## Searching crystals that contain silver for a given band gap

Which of 10 crystals that contain silver has a band gap of 0.406 eV? A deviation of up to 0.030 eV is accepted. The band gap is computed with PBE+D3(BJ) in CP2K 2026.2, for one crystal after another. The structures used here come from a prior relaxation with r2SCAN.

The mean atomic mass of every candidate is already known and is listed below.

```
candidate	structure	mean atomic mass (u)
AgGaS2	I-42d	60.4
CuAg5Sn2	Pmm2	105.0
RbAgSe	half-Heusler	90.8
GaAgTe2	I-42d	108.2
Cu3Ag3Sn2	P4mm	94.0
In8CuAg3	C222	108.8
Ag2BiO3	Pnn2	78.8
K3Ag3Bi2	P-6m2	107.4
GaAgSe2	I-42d	83.9
La5AgPb3	P6_3/mcm	158.2
```

The choice of candidates is guided by earlier results for crystals that contain silver. In these, the band gap is mostly smaller when the mean atomic mass is higher. The search starts with GaAgTe2. The result is 0.311 eV. The value falls short of the target. A crystal with a lower mean atomic mass is chosen next: CuAg5Sn2, at 105.0 u. It gives 0.000 eV. The result for CuAg5Sn2 does not follow the rule of thumb. It lies further from the target. Other factors besides the mean atomic mass matter. Since the value is too low, the next crystal needs a lower mean atomic mass. Ag2BiO3 has a mean atomic mass of 78.8 u. Its calculated value is 0.806 eV. A linear estimate from the last two results points to a mean atomic mass of about 91.8 u. The closest remaining candidate is RbAgSe, with 90.8 u. Its result is 0.426 eV. Its result matches the target of 0.406 eV within the tolerance. This crystal is the one sought.